Finding the biaxial strain in the (100) plane that gives AlGaO3 (Cm) a chosen volume per atom

Here the task is to find the biaxial strain in the (100) plane that brings the volume per atom of AlGaO3 (Cm) to 10.21 Å³, with a tolerance of 0.02 Å³. The runs are done with SevenNet-l3i5 in SevenNet 0.13.0. The runs I have available cover -2, -1, 0, +1 and +2 % and nothing in between.

To start, I take 0 % and get 10.30 Å³. The current result is too high. I use the fact that stretching a crystal usually gives it more volume, so -1 % is the natural next step. It gives 10.21 Å³. That is within the tolerance, so I stop here.